# Finding the biaxial strain in the (001) plane that gives HfTiVN3 (I4mm) a chosen density

We look for the biaxial strain in the (001) plane at which the density of HfTiVN3 (I4mm) reaches 9.08 g/cm³ within 0.03 g/cm³, and answer this with PBEsol calculations in VASP. Only the settings -2.4, -1.2, 0, +1.2 and +2.4 % are open to calculation.

The search begins at 0 %, where the result is 8.93 g/cm³. The current result is too low. It is known that stretching a crystal usually lowers its density. The search accordingly steps to -2.4 %, where the value becomes 9.27 g/cm³. From a linear estimate through the last two runs, the target lies at about -1.1 %. The closest setting we can use is -1.2 %, which gives 9.10 g/cm³. With this value inside the tolerance, no further run is needed.